**A crystal with the wanted maximum atomic spin moment among crystals of two elements**

Which of the 11 crystals of two elements has a maximum atomic spin moment of 2.471 μB, give or take 0.080 μB? I checked one candidate at a time with vdW-DF-cx calculations in SIESTA. The crystal structures were relaxed with PBE before these calculations.

Here is the density of states near the Fermi level for each candidate, taken from earlier calculations:

<table>
<tr><th>candidate</th><th>DOS within 0.2 eV of the Fermi level (states/eV per atom)</th></tr>
<tr><td>NiPd (Pmmn)</td><td>1.68</td></tr>
<tr><td>CoCu (WC type)</td><td>1.10</td></tr>
<tr><td>V2O3 (R-3c)</td><td>0.95</td></tr>
<tr><td>CoRh (R-3m)</td><td>1.55</td></tr>
<tr><td>Fe3Pt (Cu3Au type)</td><td>1.07</td></tr>
<tr><td>MnPt3 (Cu3Au type)</td><td>0.82</td></tr>
<tr><td>Co3Cu2 (Immm)</td><td>1.06</td></tr>
<tr><td>CoRu2 (CdI2 type)</td><td>1.46</td></tr>
<tr><td>NiPt (WC type)</td><td>1.83</td></tr>
<tr><td>CoPd (C2/m)</td><td>1.22</td></tr>
<tr><td>FeNi (WC type)</td><td>0.88</td></tr>
</table>

To choose, I relied on what earlier results show for crystals of two elements: where the density of states near the Fermi level is higher, the maximum atomic spin moment is mostly smaller. The first candidate was CoRu2, and its maximum atomic spin moment came out as 1.041 μB. Too low, so I picked V2O3, whose density of states near the Fermi level of 0.95 states/eV per atom is lower. Its result was 1.205 μB. That is too low, so the next candidate needed a lower density of states near the Fermi level: MnPt3, with 0.82 states/eV per atom. It gave 3.737 μB. Drawing a straight line through the last two points suggests a density of states near the Fermi level of roughly 0.89 states/eV per atom. The closest remaining candidate is FeNi, at 0.88 states/eV per atom, which gave 2.480 μB. That puts it within the tolerance, so I stopped the search with this crystal.